Among 12 crystals that contain sulfur, we want one whose band gap comes to 0.35 eV, within 0.05 eV. The calculations use WC in PySCF, one candidate at a time. Keep in mind that the structures were first relaxed with PBEsol, and only then were the values calculated with another method.

We already have the mean atomic mass for all candidates, as listed here:

```json
[
  {"candidate": "Tl3AsS3", "structure": "R3m", "mean atomic mass (u)": 112},
  {"candidate": "Zn2SeS", "structure": "P3m1", "mean atomic mass (u)": 60},
  {"candidate": "ZnGeCS", "structure": "P3m1", "mean atomic mass (u)": 46},
  {"candidate": "PbS", "structure": "rock salt", "mean atomic mass (u)": 120},
  {"candidate": "ZrSnS4", "structure": "I-4", "mean atomic mass (u)": 56},
  {"candidate": "Sn3TeSeS", "structure": "P3m1", "mean atomic mass (u)": 99},
  {"candidate": "BaS3", "structure": "P-42_1m", "mean atomic mass (u)": 58},
  {"candidate": "Cd4TeSeS2", "structure": "P-4m2", "mean atomic mass (u)": 90},
  {"candidate": "Cd3TeSeS", "structure": "P3m1", "mean atomic mass (u)": 96},
  {"candidate": "Ge3TeSeS", "structure": "Cm", "mean atomic mass (u)": 76},
  {"candidate": "Cd2SeS", "structure": "P-4m2", "mean atomic mass (u)": 84},
  {"candidate": "InS", "structure": "I4/mcm", "mean atomic mass (u)": 73}
]
```

For crystals that contain sulfur, a higher mean atomic mass mostly goes with a smaller band gap, as earlier results show. That helps us decide which candidate to try.

For ZnGeCS, the first one we try, the band gap is 1.35 eV. The value is above the target. We move to a higher mean atomic mass and pick Cd4TeSeS2, with 90 u, which gives 0.38 eV. This is the one we were after, with the target of 0.35 eV met, and the search ends after two runs.